## Choosing the biaxial strain in the (100) plane that gives GaAl3As4 (Amm2) a target volume per atom

This search seeks the biaxial strain in the (100) plane for which the volume per atom of GaAl3As4 (Amm2) equals 23.224 Å³ within 0.080 Å³. All runs are PBEsol calculations in VASP. Only the settings -2.4, -1.2, 0, +1.2 and +2.4 % are available for calculation.

The first run, at -1.2 %, gives 22.499 Å³. The last result was too low. The relevant physical fact is that stretching a crystal usually gives it more volume. Accordingly, 0 % was chosen next. This run gave 22.871 Å³. A linear estimate from the last two runs places the target near +1.1 %. The run at +1.2 %, the nearest available setting, gives 23.261 Å³. The deviation from 23.224 Å³ is within the tolerance. In total, the search took three runs.